The aim was to identify, among 11 crystals that contain yttrium, a crystal whose longitudinal speed of sound is 6.481 km/s to within 0.100 km/s, with each candidate calculated in turn by PET-OMat-S in UPET.

The mean atomic mass of each candidate, which was already known, is listed in the following table.

```
candidate       structure  mean atomic mass (u)
YPt2          cubic Laves                 159.7
Y2ScAl2InN6          C2/m                  39.6
YSc2In3N6              Cm                  50.6
YHfFe4              F-43m                  81.8
YGa5N6                 Cm                  43.5
Y2O3                P-4m2                  45.2
YNiBi        half-Heusler                 118.9
YGaN2               P-4m2                  46.7
Y2O3                P-3m1                  45.2
YS2                  C2/m                  51.0
LuYZn17               R3m                  72.4
```

For crystals that contain yttrium, earlier results indicate that the longitudinal speed of sound is mostly lower where the mean atomic mass is higher. We use this to guide the choice.

We began with Y2O3 (P-4m2), whose longitudinal speed of sound comes out as 6.261 km/s.

As the result is too low, Y2ScAl2InN6 was taken next because of its lower mean atomic mass, 39.6 u, and it gives 6.995 km/s.

Being too high, this led us to a candidate with a higher mean atomic mass, namely YGa5N6 (43.5 u), for which the calculation gives 6.538 km/s.

This crystal is therefore the one that was looked for, and the search ends after three runs.